FeNi3Pt (I4mm): the biaxial strain in the (001) plane that gives a chosen density

Calculations with PBE in VASP 6.6.1 are used to find the biaxial strain in the (001) plane that brings the density of FeNi3Pt (I4mm) to 11.527 g/cm³, within 0.010 g/cm³. Calculations can be done at -2, -1, 0, +1 and +2 % and at no other setting.

The first value, obtained at 0 %, is 11.642 g/cm³. It is known that stretching a crystal usually lowers its density. With the current value too high, the search continues at +1 %, which yields 11.565 g/cm³.

Moving in the same direction, since the last step did not go far enough, the next run at +2 % yields 11.502 g/cm³. The neighbouring settings +1 % and +2 % give results on either side of 11.527 g/cm³, but neither lies within the tolerance. The closer of the two is +2 %, with 11.502 g/cm³. A straight line between the two results reaches 11.527 g/cm³ at about +1.6 %.